I look for the biaxial strain in the (010) plane that gives TaMnB2 (Amm2) a maximum atomic spin moment of 1.784 μB, within 0.008 μB. Method: PBEsol, run in Quantum ESPRESSO. The available settings are -0.75, 0, +0.75 and +1.5 %, and nothing in between.

The first run, at 0 %, gives 1.684 μB. That is below the target. I cannot yet tell the direction, so I run +1.5 % as well. Result: 1.778 μB. This result is within the tolerance, so no further runs are needed.